At which pressure does the density of states near the Fermi level of SrRuO3 (cubic perovskite) come to 0.694 states/eV per atom, within 0.007 states/eV per atom? We answer this with calculations using PBEsol in VASP 6.6.1. Calculations were possible only at 0, 3, 6 and 12 GPa.

The search begins at 3 GPa, with a result of 0.590 states/eV per atom.

That is too low, and one run does not tell us which way to go, so a second run follows at 6 GPa. It gives 0.643 states/eV per atom.

The last step went the right way but not far enough, so we go further, to 12 GPa. It gives 0.692 states/eV per atom.

The result is within the tolerance, so the search is complete after three runs in total.